Calculations with PBE in the unnamed code search 12 crystals of two elements for a transverse speed of sound of 1.859 km/s, within 0.100 km/s, one candidate at a time. For each candidate, earlier calculations already provide the mean nearest-neighbour distance. The following table summarises these values.

| candidate | structure | mean nearest-neighbour distance (Å) |
|---|---|---|
| Cr3Si | Pm-3n | 2.323 |
| TaRu3 | Cu3Au type | 2.756 |
| Ge3P4 | P6_3/m | 2.366 |
| NbN | wurtzite | 1.984 |
| Ga2O3 | R-3c | 1.952 |
| HfO2 | rutile | 2.104 |
| ScAs | rock salt | 2.742 |
| CdSe | wurtzite | 2.682 |
| YIn3 | Cu3Au type | 3.290 |
| SiGe7 | P3m1 | 2.461 |
| MgB2 | P6/mmm | 2.018 |
| WO3 | ReO3 type | 1.913 |

Earlier results for crystals of two elements show that those with a larger mean nearest-neighbour distance mostly have a lower transverse speed of sound, and this guides the choice of the next candidate.

First in line is Ge3P4, with a calculated transverse speed of sound of 2.305 km/s.

The value lies above the target, and SiGe7, with a larger mean nearest-neighbour distance of 2.461 Å, comes next. The calculation yields 3.092 km/s.

The calculation for SiGe7 departs from the target instead of approaching it. Other factors besides the mean nearest-neighbour distance clearly play a part, and the search proceeds. To bring the result down, the next candidate is TaRu3, whose mean nearest-neighbour distance of 2.756 Å is larger. It gives 3.098 km/s.

Against expectation, TaRu3 lands further from the target. The mean nearest-neighbour distance alone does not govern the result, so we keep searching. Since the value is too high, the search moves to YIn3, whose mean nearest-neighbour distance is larger at 3.290 Å. Its result is 1.885 km/s.

This crystal is the one the search looks for, so the search ends.